### Finding a crystal with the wanted maximum zone-centre phonon frequency without LO shift among crystals of space group I4/mmm that contain germanium

Using MACE-MPA-0 in MACE, we go through 12 crystals of space group I4/mmm that contain germanium one at a time, looking for a maximum zone-centre phonon frequency without LO shift of 160.48 cm⁻¹ within 20.00 cm⁻¹. Earlier calculations give us the mean nearest-neighbour distance of every candidate, listed below.

\begin{tabular}{lr}
\hline
candidate & mean nearest-neighbour distance (Å) \\
\hline
TiGe2O6 & 2.083 \\
Sc2Zn4FeGe2 & 2.592 \\
SrGe4 & 2.804 \\
Zr3GeO8 & 2.158 \\
TiMoGe & 2.587 \\
Y2GeO4 & 2.066 \\
Co2Si2Ge & 2.399 \\
Sc2FeGe2Sn4 & 2.667 \\
LaRu2Ge2 & 2.643 \\
Sc2Al4FeGe2 & 2.569 \\
TiTaGe & 2.663 \\
Ba2GeO4 & 2.185 \\
\hline
\end{tabular}

Among crystals of space group I4/mmm that contain germanium, a larger mean nearest-neighbour distance mostly goes with a lower maximum zone-centre phonon frequency without LO shift, according to earlier results. That helps us pick the next candidate.

Starting with Sc2Al4FeGe2, we get 363.87 cm⁻¹.

Since the result is above the target, we pick SrGe4, with a larger mean nearest-neighbour distance of 2.804 Å. Result: 167.80 cm⁻¹.

That is within the tolerance, so the search is over.